# Selection of a crystal by minimum direct gap from sheets that contain selenium

Target: a minimum direct gap of 0.5 eV, within 0.1 eV. Candidates: 11 sheets that contain selenium. Method: PBE+D3(BJ) in VASP, one candidate per run.

Earlier calculations give the mean nearest-neighbour distance of each candidate:

```
candidate,form,mean nearest-neighbour distance (Å)
ScSb3Te5Se,2 layers,2.8644
BiSbSe3,"parallel, Se over Sb",2.8597
ZrHfSe4,2 layers,2.6718
Ga4TeSe3,single layer,2.4856
Sc2Sb2Te5Se,single layer,2.8831
HgSnSe2,2 layers,2.6435
PtSiTeSe2S,single layer,2.4330
ZrSeS,5 layers,2.5996
WSeS,"parallel, Se over a hollow",2.4543
Bi4Te4SeS,single layer,3.0278
HfSn3Se8,single layer,2.7072
```

Previous results on sheets that contain selenium indicate that the minimum direct gap is mostly smaller when the mean nearest-neighbour distance is larger. This trend directs the search. The search starts with ZrSeS, which gives 1.1 eV. Too high. A crystal with a larger mean nearest-neighbour distance is chosen, ScSb3Te5Se (2.8644 Å), and gives 0.4 eV. The crystal meets the criterion, so no further candidate is needed. Total: two runs.